## Crystals of space group I-42d that contain sulfur: a search on refractive index

This page tracks a search among 12 crystals of space group I-42d that contain sulfur. The goal is a refractive index of 2.43, give or take 0.03. Candidates are calculated one by one with r2SCAN in the unnamed plane-wave code.

Earlier calculations give the minimum direct gap of each candidate. The table below lists them.

```
candidate  minimum direct gap (eV)
LiGaS2                         3.6
NaGaS2                         3.3
CuBS2                          2.0
LiInS2                         2.7
Zn2SeS                         2.2
AgGaS2                         1.6
ScCuS2                         1.5
LiYS2                          3.5
GeS2                           3.1
NaAlS2                         4.4
Ga2SiS                         1.9
AlCuS2                         2.3
```

Earlier results for crystals of space group I-42d that contain sulfur show a trend. Those with a larger minimum direct gap mostly have a lower refractive index. We use this to guide the choice.

The first candidate is LiYS2. Its refractive index comes out as 2.01. This is too low. So we pick a crystal with a smaller minimum direct gap: AlCuS2, at 2.3 eV. It gives 2.45. This is the crystal the search was after. It took two runs to find it.